The target is a minimum direct gap of 1.90 eV, with a tolerance of 0.08 eV, among 9 crystals of space group P3m1. Each candidate is calculated separately with r2SCAN in VASP 6.6.1.

Earlier calculations give the formation energy for every candidate, listed below.

<table>
<tr><th>candidate</th><th>formation energy (eV/atom)</th></tr>
<tr><td>SrAlGeH</td><td>−0.616</td></tr>
<tr><td>Y3Al3Ga2N8</td><td>−1.244</td></tr>
<tr><td>Zn2CdHg3Te6</td><td>−0.350</td></tr>
<tr><td>LiScS2</td><td>−2.012</td></tr>
<tr><td>Pb2SbBr</td><td>−0.448</td></tr>
<tr><td>SiGe11</td><td>0.004</td></tr>
<tr><td>Mg8TeSe3S4</td><td>−1.482</td></tr>
<tr><td>Cd2HgTe2S</td><td>−0.450</td></tr>
<tr><td>ZnHgSe2</td><td>−0.507</td></tr>
</table>

Earlier results for crystals of space group P3m1 show that those with a higher formation energy mostly have a smaller minimum direct gap. That guides the choice of the next candidate. For Zn2CdHg3Te6, the first candidate, the result is 0.23 eV. Since the value falls short, a candidate with a lower formation energy comes next. That is Mg8TeSe3S4 (−1.482 eV/atom), which gives 1.92 eV. This is close enough to 1.90 eV, and the search ends here after two runs.